Sought: which of 13 crystals of two elements has a minimum direct gap of 3.73 eV, within 0.10 eV. The minimum direct gap is calculated with mBJ in VASP, one candidate at a time. Prior to these calculations, all structures had been relaxed with r2SCAN.

Listed below is the mean atomic mass of each candidate, known beforehand.

| candidate | structure | mean atomic mass (u) |
|---|---|---|
| InO | I4/mmm | 65.41 |
| SiGe | zinc blende | 50.36 |
| SiSn | wurtzite | 73.40 |
| Mg3Sb2 | P-3m1 | 63.29 |
| Ga2O3 | Cmcm | 37.49 |
| Si3Ge | P2/m | 39.22 |
| GaAs | zinc blende | 72.32 |
| Ge3N4 | P31c | 39.13 |
| SnO2 | Pbcn | 50.24 |
| GeO2 | P6_222 | 34.88 |
| RuSi | P2_13 | 64.58 |
| Si3Sn2 | C2/m | 64.33 |
| Mg3As2 | P-3m1 | 44.55 |

Earlier results for crystals of two elements show that those with a higher mean atomic mass mostly have a smaller minimum direct gap. This was used to guide the choice.

Si3Ge is calculated first. Its minimum direct gap comes out as 1.28 eV. To bring the result up, GeO2 is calculated next, with a lower mean atomic mass of 34.88 u. It gives 6.06 eV. A straight line through the last two points meets the target at a mean atomic mass of about 37.00 u. Ga2O3 is taken as nearest, at 37.49 u, and gives 3.67 eV. The target of 3.73 eV is met by this crystal. The search is complete after three runs.